The aim is to establish, by PBE+D3 calculations in CP2K, the thickness of a film with (11-20) faces at which the electron affinity of Al2AsP (R3m) equals 4.41 eV to within 0.03 eV. Structural relaxation was carried out separately, with PBEsol, prior to these calculations. Calculations can only be run at the following settings: 5.9, 9.9, 13.8 and 17.7 Å.

Starting at 9.9 Å, the value obtained is 4.57 eV. The value is above the target. With only one point the direction is unknown, so we tried 5.9 Å, which gives 5.08 eV. Wrong direction: the next run was therefore at 13.8 Å, on the opposite side, and gives 4.50 eV. That was in the right direction but short of the target. Going further, to 17.7 Å, gives 4.39 eV. The result is within tolerance of the target of 4.41 eV, and the search closes here.